Calculations with PBEsol in VASP 6.6.1 determine the biaxial strain in the (010) plane at which the in-plane stress of W3Si4Ge2 (Fmm2) comes to −4.996 GPa, within 0.900 GPa. Runs are available only at -1.6, -0.8, +0.8 and +1.6 %.

A first calculation at +1.6 % yields 7.993 GPa.

It is known that more stretching needs more tensile stress. The value so far being too high, −0.8 % was chosen next and gave −4.661 GPa.

This lies within the tolerance of the target, so the search ends.